For PtSi (Pnma) we seek the biaxial strain in the (001) plane that brings its mean nearest-neighbour distance to 2.434 Å, allowing a tolerance of 0.001 Å. The calculations are run with PBE in the unnamed code. The settings at which a run can be made are -3.6, -2.4, -1.2 and 0 %, and none besides.

At 0 % the calculation gives 2.438 Å.

It is known that stretching a crystal usually moves its atoms apart. With the present result too high, that points us towards −1.2 %, and the calculation there gives 2.434 Å. We are within the tolerance, so the search is complete.